Calculations with PBEsol, performed in CP2K 2026.2, are used to find the strain along [100] under uniaxial stress at which Si3SnO8 (Immm) has a band gap of 3.718 eV, allowing a deviation of 0.010 eV. Structural relaxation was done separately, with r2SCAN, before the properties were calculated. Calculations are available only at the settings -2.25, -1.5, -0.75 and 0 %.

At -0.75 %, the first calculation yields 3.557 eV. This is too low. A single run does not show which way the setting should move, so a second run is made at -1.5 %. It gives 3.637 eV. A straight line fitted to the previous two runs crosses the target at about -2.26 %. The next calculation uses the closest available setting, -2.25 %, and yields 3.717 eV. That result is within the tolerance, and the search is complete after three runs.

The complete sequence of runs is shown in the table that follows, from first to last.

| strain (%) | band gap (eV) |
|---|---|
| -0.75 | 3.557 |
| -1.5 | 3.637 |
| -2.25 | 3.717 |